This search determines the biaxial strain in the (0001) plane that brings the mean nearest-neighbour distance of WN (wurtzite) to 2.021 Å (tolerance 0.001 Å). Each run is a PBE calculation in SIESTA. Runs are available only at -3.6, -2.4, -1.2 and 0 %.

At 0 %, the starting point, the result is 2.008 Å. The first result, obtained at the outermost setting, is under the target. All remaining settings therefore lie in one direction, and the next run, with -1.2 %, gives 2.014 Å. The last two results, joined by a straight line, point to about -2.6 %. We run the nearest available setting, -2.4 %, and obtain 2.021 Å. This meets the target of 2.021 Å within the allowed deviation. No further runs are needed.